This experiment determines, with PET-MAD-S 1.6 in UPET 0.3.1, the biaxial strain in the (001) plane at which Zr3HfC4 (P4/mmm) has a strain normal to the plane within 0.04 % of -0.39 %. The protocol allows calculations at -1, -0.5, +0.5 and +1 % and at no intermediate or further settings.

The first run is made at -0.5 % and gives 0.19 %.
The current result is too high. It is known that a crystal that is stretched in a plane usually gets thinner across it, so the search moves to +0.5 %, where the value is -0.19 %.
Drawing a straight line through the two latest results puts the target near +1.03 %, so the next run is at +1 %. It gives -0.38 %.
That lies within the tolerance, and no further runs are needed.